### Tuning the band gap of PbO2 (rutile) by share of Pb replaced by Si

At which share of Pb replaced by Si does the band gap of PbO2 (rutile) reach 0.640 eV, within 0.200 eV? revPBE+D3 calculations in SIESTA 5.4.2 answer this. The geometries were relaxed with r2SCAN prior to these calculations. The entries for this crystal cover 0, 50, 75 and 100 % and no other settings.

The first run, at 0 %, gives 0.000 eV.

Because the first run, at the end of the range, gave too low a value, all remaining candidates lie on one side. The next is 50 %, with a result of 0.531 eV. The result meets the target of 0.640 eV within the tolerance. The search is complete.